### Tuning the heat capacity at 300 K of ScB2 (P6/mmm) by pressure

This search looks for the pressure at which ScB2 (P6/mmm) has a heat capacity at 300 K of 15.92 J/(K·mol of atoms), within 0.06 J/(K·mol of atoms). Each run uses PBEsol in VASP 6.6.1. Runs are available only at 0, 5, 10, 15 and 20 GPa.

At 0 GPa, the first run gives 16.29 J/(K·mol of atoms).

The starting setting was the most extreme one available. Its value exceeded the target. Settings on the far side do not exist, so the search moved the other way. With 5 GPa, the value is 15.92 J/(K·mol of atoms). This value lies close enough to the target of 15.92 J/(K·mol of atoms). The search is complete.